# Pressure needed for Nb3Ru4Mo (Pmmm) to reach a target mean nearest-neighbour distance

For Nb3Ru4Mo (Pmmm), the pressure was sought at which the mean nearest-neighbour distance equalled 2.6773 Å to within 0.0020 Å. All runs used r2SCAN in VASP. Runs were possible only at 0, 5, 10 and 20 GPa.

The starting point was 0 GPa. The result was 2.7023 Å.

Because pressure usually brings the atoms closer together, and because the value so far was too high, the search continued with 10 GPa. This run gave 2.6778 Å.

That value lay within the tolerance, and the search was closed.